# Finding the strain along [001] under uniaxial stress that gives TiVO4 (Cmmm) a chosen mean nearest-neighbour distance

Task: find the strain along [001] under uniaxial stress that brings the mean nearest-neighbour distance of TiVO4 (Cmmm) to 1.9277 Å. The result may deviate by 0.0010 Å. We compute with PBE in Quantum ESPRESSO. The search is limited to the settings -3, -2, -1 and 0 %.

We start at 0 %. The result is 1.9347 Å.
The value so far is too high. We know that stretching a crystal usually moves its atoms apart. The next setting is therefore -2 %. It gives 1.9212 Å.
Draw a straight line through the last two points. It meets the target near -1.0 %. At -1 %, the closest setting, we get 1.9278 Å.
The target of 1.9277 Å is met within the tolerance. The search stops here.